Selection from crystals that contain silicon by transverse speed of sound

To identify which of 10 crystals that contain silicon reaches a transverse speed of sound of 4.4 km/s within 0.1 km/s, the transverse speed of sound is calculated candidate by candidate with PET-MAD-S 1.6 as implemented in UPET 0.3.1. For all candidates the mean atomic mass is available beforehand, as given below.

| candidate | structure | mean atomic mass (u) |
|---|---|---|
| Ag2SiSn | Pmn2_1 | 90.63 |
| Ta2SiC | Pmm2 | 100.50 |
| Si7Sn5 | Cm | 65.85 |
| HfVSi2 | Pmmm | 71.40 |
| Si2Ge3Sn3 | Cm | 78.77 |
| BaSr3Si8 | R32 | 52.07 |
| ZnSiN2 | P2_1/c | 30.37 |
| YPd2Si2 | I4/mmm | 71.58 |
| NaCuSi | P6_3/mmc | 38.21 |
| Be2SiSnAs4 | I-4 | 58.06 |

Earlier results indicate that, within crystals that contain silicon, the transverse speed of sound mostly falls as the mean atomic mass rises: those with a higher mean atomic mass have a lower transverse speed of sound. The search was directed on this basis.

The search is begun with Ta2SiC, giving 2.7 km/s.

The result lies below the target. Accordingly, Be2SiSnAs4, whose mean atomic mass of 58.06 u is lower, is calculated next and gives 3.2 km/s.

The value is too low, and ZnSiN2, having a lower mean atomic mass of 30.37 u, is therefore examined. It gives 4.4 km/s.

This crystal meets the target within the tolerance and is thus the one being looked for.